Finding the pressure that gives HfO2 (fluorite) the wanted maximum zone-centre phonon frequency without LO shift

Question: which pressure brings the maximum zone-centre phonon frequency without LO shift of HfO2 (fluorite) to 612.26 cm⁻¹, within 2.00 cm⁻¹? We use PBE calculations in VASP to find out. Pick the setting from this list: 0, 4, 8 and 12 GPa. Other values cannot be run.

First we calculate at 4 GPa. This gives 585.45 cm⁻¹. The result is below the target. To find the direction, we run at 0 GPa. This gives 571.78 cm⁻¹. A straight line through the last two runs reaches the target at about 11.8 GPa. The nearest available setting is 12 GPa. It gives 610.88 cm⁻¹. This is within the tolerance, so the search ends.